We want to find the share of S replaced by Te at which the volume per atom of PtS (P4_2/mmc) reaches 22.0 Å³, within 0.8 Å³. We answer this with calculations using PBEsol in Quantum ESPRESSO. The runs are limited to 0, 25, 75 and 100 %.

The first result, at 100 %, is 26.4 Å³. The search started at one end of the range, and the result was too high. That leaves only the settings on one side. I chose 25 % for the next run. The result was 20.2 Å³. The target lies between the results at 25 % and 100 %. So the next run is at 75 %, between the two. It gives 24.1 Å³. 25 % and 75 % are neighbouring settings. Their results enclose the target of 22.0 Å³. Still, both miss the tolerance. The nearer result is for 25 %, at 20.2 Å³. A straight line between them meets the target at about 48 %.